Target: a longitudinal speed of sound of 5.15 km/s within 0.07 km/s, among 11 crystals that contain sulfur. Each candidate is calculated in turn with PET-MAD-S 1.6 in UPET 0.3.1.

Each candidate's volume per atom is already known from earlier calculations:

<table>
<tr><th>candidate</th><th>volume per atom (Å³)</th></tr>
<tr><td>Zn5SeS4 (Imm2)</td><td>20.2</td></tr>
<tr><td>Mg2Zn2TeSeS2 (P1)</td><td>24.2</td></tr>
<tr><td>MgHg7Se2S6 (P3m1)</td><td>26.6</td></tr>
<tr><td>MgCd5Se3S3 (P3m1)</td><td>26.6</td></tr>
<tr><td>MgHgS2 (P3m1)</td><td>24.4</td></tr>
<tr><td>Ga4Te2Se3S (Cm)</td><td>28.2</td></tr>
<tr><td>Cu3SbS4 (P1)</td><td>19.0</td></tr>
<tr><td>Zn5CdTe5S (P3m1)</td><td>28.0</td></tr>
<tr><td>Mg4CdSe4S (Imm2)</td><td>26.1</td></tr>
<tr><td>Ca4SO3 (Pm-3m)</td><td>16.5</td></tr>
<tr><td>Y3SeS2 (Immm)</td><td>22.0</td></tr>
</table>

Previous results for crystals that contain sulfur mostly pair a larger volume per atom with a lower longitudinal speed of sound, and candidates are chosen accordingly.

1. The first candidate, MgHgS2, gives 3.98 km/s.
2. Since the target is undershot, the next candidate is Zn5SeS4, whose volume per atom is smaller at 20.2 Å³, and it returns 5.15 km/s.

Match found after two runs: this crystal meets 5.15 km/s within tolerance.